For ZnTe (zinc blende), the question is which pressure brings the maximum zone-centre phonon frequency without LO shift to 202 cm⁻¹, within 1 cm⁻¹. This is answered by calculations with PBEsol in Quantum ESPRESSO 7.5. Runs are limited to 0, 1.5, 3 and 4.5 GPa, and no intermediate settings are available.

The initial calculation at 0 GPa yields 186 cm⁻¹.

A value that is too low at the outermost setting leaves only one direction for the search. The next run therefore used 3 GPa, and the value obtained was 202 cm⁻¹.

The result is within the tolerance of the target value, so no further runs are needed.